### Screening crystals of space group P4mm by formation energy

Among 13 crystals of space group P4mm, one with a formation energy of -0.89 eV/atom, within 0.05 eV/atom, is wanted. The calculations are done with PBEsol in Quantum ESPRESSO 7.5, candidate by candidate. We start from the mean nearest-neighbour distance of each candidate, which earlier calculations have already provided:

| candidate | mean nearest-neighbour distance (Å) |
|---|---|
| MnFeNi9Pt | 2.4714 |
| Fe2Co3Pd3 | 2.5051 |
| HfV2WN2 | 2.0876 |
| ScBiO3 | 2.0532 |
| AlCoCuW | 2.4555 |
| Co3Pd3Sb2 | 2.6175 |
| Fe2Co3Pt3 | 2.5143 |
| ScAl2InN4 | 2.0158 |
| CsNa2CuS2 | 2.5618 |
| Co3Cu3Sb2 | 2.5980 |
| CoCuAg2 | 2.5789 |
| Mg2ZnCdS4 | 2.5518 |
| LiNbS3 | 2.3266 |

Earlier results for crystals of space group P4mm show that those with a larger mean nearest-neighbour distance mostly have a higher formation energy. We use this to guide the choice of the next candidate. The search starts with CsNa2CuS2, which gives -0.54 eV/atom. That is too high. Moving to a smaller mean nearest-neighbour distance, we take MnFeNi9Pt, whose mean nearest-neighbour distance is 2.4714 Å. Its result is -0.07 eV/atom. The result for MnFeNi9Pt moved away from the target, against the rule of thumb. So the mean nearest-neighbour distance is not all that counts. The search goes on. Since the result is above the target, we look for a smaller mean nearest-neighbour distance. LiNbS3, at 2.3266 Å, gives -0.85 eV/atom. With a result this close to -0.89 eV/atom, this crystal is the answer, found after three runs.